A crystal with the wanted band gap among crystals that contain oxygen

Using PBE in GPAW, we calculate the band gap of 13 crystals that contain oxygen one by one until one reaches 1.76 eV within 0.20 eV. All calculations use structures relaxed with LDA. For guidance, the table gives the mean atomic mass of every candidate, already known.

| candidate | structure | mean atomic mass (u) |
|---|---|---|
| Sr2HfNbO6 | P4/mmm | 54 |
| GeO2 | P3_121 | 35 |
| Hf3TiO8 | Pmm2 | 59 |
| GaAgO2 | P3m1 | 52 |
| LaYH6O6 | P-6 | 24 |
| ZnSnO3 | C2/m | 46 |
| MgSiO3 | R-3 | 20 |
| HfWO5 | I4mm | 63 |
| SiGe2SnO8 | C2/m | 35 |
| YTaSi2O8 | I-4m2 | 38 |
| Zn2AlGa2InO8 | Pm | 39 |
| PbO2 | rutile | 80 |
| Si3SnO8 | R3m | 28 |

Earlier results show that for crystals that contain oxygen the mean atomic mass and the band gap mostly move in opposite directions: a higher mean atomic mass, a smaller band gap. The choice follows this rule. Run 1, GaAgO2: 0.00 eV. The result is below the target, so the next candidate has a lower mean atomic mass. SiGe2SnO8, at 35 u, gives 2.02 eV. The last two results, joined by a straight line, point to a mean atomic mass near 37 u. Among those left, YTaSi2O8 at 38 u is closest, and it gives 3.60 eV. The result for YTaSi2O8 moved away from the target, against the rule of thumb, so mean atomic mass is not all that counts. The search continues. Since the value is too high, we pick ZnSnO3, whose mean atomic mass is higher at 46 u. The result is 0.86 eV. A straight line through the last two results meets the target at a mean atomic mass of about 43 u, so we calculate Zn2AlGa2InO8, the nearest remaining at 39 u, and get 1.68 eV. This is the crystal that was looked for, and the search ends.